# Finding the share of P replaced by As at which SnP (rock salt) reaches a wanted volume per atom

Question: for which share of P replaced by As is the volume per atom of SnP (rock salt) equal to 20.97 Å³, within 0.10 Å³? I settle it with calculations at the PBE+D3(BJ) level in VASP. Only the following settings can be computed: 0, 25, 50, 75 and 100 %.

I start at 100 %, which gives 23.52 Å³. Starting from the extreme setting gave a value that is too high, so I move inward to 75 %. The result is 22.91 Å³. The result improved but is not there yet, so I continue in the same direction to 25 %, finding 21.64 Å³. Still not far enough. I move on to 0 % and obtain 20.97 Å³. That is close enough to the target of 20.97 Å³, and I stop.